Here we search among crystals. There are 11 crystals that contain antimony to choose from. We want an effective hole mass of 0.078 mₑ (within 0.009 mₑ). Each calculation uses the unnamed code with HSE06 and covers one candidate.

The table below lists the band gap for each candidate. These values come from earlier calculations.

<table>
<tr><th>candidate</th><th>structure</th><th>band gap (eV)</th></tr>
<tr><td>Al6SbAs4P</td><td>P3m1</td><td>1.234</td></tr>
<tr><td>Ga5In3Sb8</td><td>I-4m2</td><td>0.371</td></tr>
<tr><td>MgSiSbAs</td><td>I2_12_12_1</td><td>1.267</td></tr>
<tr><td>AlGaIn2Sb4</td><td>R3m</td><td>0.427</td></tr>
<tr><td>AlGa3Sb3P</td><td>Pmm2</td><td>0.784</td></tr>
<tr><td>Ga7InSb8</td><td>F-43m</td><td>0.559</td></tr>
<tr><td>Al2B4Sb2As3P</td><td>Cm</td><td>1.127</td></tr>
<tr><td>Ga3In5Sb8</td><td>I-4m2</td><td>0.317</td></tr>
<tr><td>MgSb2O6</td><td>C2/m</td><td>3.280</td></tr>
<tr><td>MgSiSb2</td><td>I-42d</td><td>1.485</td></tr>
<tr><td>MgSiSbAs</td><td>P-4</td><td>1.524</td></tr>
</table>

For crystals that contain antimony, past results show a trend. When the band gap is larger, the effective hole mass is mostly larger as well. We let this guide the search.

The first candidate is Ga5In3Sb8. Its effective hole mass comes out at 0.064 mₑ. Since the value is too low, a crystal with a larger band gap is chosen next. This is Ga7InSb8, with 0.559 eV, and it gives 0.077 mₑ. This crystal meets the target, 0.078 mₑ, and we stop after two runs.